**Searching crystals that contain rhodium for a target longitudinal speed of sound**

We seek, among 15 crystals that contain rhodium, a crystal whose longitudinal speed of sound equals 5.402 km/s to within 0.100 km/s. Each candidate is computed in turn with MACE-MPA-0 in MACE 0.3.16. Earlier calculations give the mean nearest-neighbour distance of each candidate, as listed below.

| candidate | mean nearest-neighbour distance (Å) |
|---|---|
| Li4CdRh2Pb (R3m) | 2.7202 |
| ScRhSe (half-Heusler) | 2.6468 |
| La3Rh3SnSb2 (Amm2) | 2.9254 |
| Co7Rh (Amm2) | 2.4637 |
| Al6RhIr5 (P4/mmm) | 2.6022 |
| FeNi2Rh (P3m1) | 2.5453 |
| Ni2Rh (CdI2 type) | 2.5231 |
| PdRh2O4 (spinel) | 2.0777 |
| Al6Co5Rh (P4/mmm) | 2.4837 |
| Al8Cu3Rh (C2) | 2.5212 |
| AuRhBi4 (I422) | 3.0397 |
| Al7Co4CuRh2 (Amm2) | 2.4836 |
| Ti5Al6Rh (P4/mmm) | 2.7765 |
| Hf2Al3Rh (R-3m) | 2.7176 |
| Zr3Al3Cu2Rh (P-62m) | 2.6270 |

Earlier results for crystals that contain rhodium indicate that those with a larger mean nearest-neighbour distance mostly have a lower longitudinal speed of sound, which is used to guide the search. For ScRhSe, the first candidate, the calculated longitudinal speed of sound is 4.975 km/s. Next is FeNi2Rh, whose mean nearest-neighbour distance of 2.5453 Å is smaller. Its result is 5.514 km/s. Following a straight line through the last two results points to a mean nearest-neighbour distance of roughly 2.5664 Å. The nearest candidate, Al6RhIr5 with 2.6022 Å, gives 5.657 km/s. Against expectation, Al6RhIr5 moves the result away from the target, so more than mean nearest-neighbour distance is at work. The search proceeds. Next is Zr3Al3Cu2Rh, whose mean nearest-neighbour distance of 2.6270 Å is larger. Its result is 5.409 km/s. With this, the crystal sought is found after four runs.